I looked for the biaxial strain in the (001) plane that gives ScAlN2 (P4/mmm) a density of 4.110 g/cm³, allowing 0.010 g/cm³ either way. The calculations use WC in Quantum ESPRESSO 7.5. The available runs cover -2, -1, 0, +1 and +2 % and nothing in between.

The first run, at −1 %, gives 4.218 g/cm³.

At this point the value was too high, and it is known that stretching a crystal usually lowers its density. Following that, I tried 0 %, which gave 4.162 g/cm³.

By a linear estimate from the last two runs, the target lies near +0.9 %. I run the closest available setting, +1 %, and get 4.107 g/cm³.

This result meets the target within the tolerance, and three runs were enough.

The table below gives every run, in the order in which I ran them.

| strain (%) | density (g/cm³) |
|---|---|
| −1 | 4.218 |
| 0 | 4.162 |
| 1 | 4.107 |